The density of Sc2InN3 (P-3m1) depends on the biaxial strain in the (0001) plane. Which biaxial strain in the (0001) plane gives 5.63 g/cm³, within 0.01 g/cm³? SevenNet-0 calculations in SevenNet are used to find out. Runs are available only at -0.8, 0, +0.8 and +1.6 %.

Run 1 at 0 % gives 5.75 g/cm³.

The value so far is too high. Since stretching a crystal usually lowers its density, the next setting is +0.8 %. It gives 5.69 g/cm³.

A linear estimate from the last two runs puts the target at about +1.60 %. The next run is at +1.6 %, the nearest setting. Result: 5.63 g/cm³.

This meets the target. At +1.6 % the value is 5.63 g/cm³. The search took three runs.